# Biaxial strain in the (0001) plane needed for a chosen density in Ga3In2As5 (R3m)

Goal: find the biaxial strain in the (0001) plane that gives Ga3In2As5 (R3m) a density of 5.47 g/cm³, to within 0.01 g/cm³. Each run is a PET-MAD-S 1.6+D3(BJ) calculation in UPET. Calculations exist for -0.75, 0, +0.75 and +1.5 % and for no other settings.

At -0.75 %, the first run gives 5.54 g/cm³. The current value is too high, and stretching a crystal usually lowers its density. We therefore try +0.75 % and get 5.41 g/cm³. From the last two runs, a straight line hits the target at roughly +0.06 %. At 0 %, the closest setting, the result is 5.47 g/cm³. The target is met at 0 %, with 5.47 g/cm³, after three runs.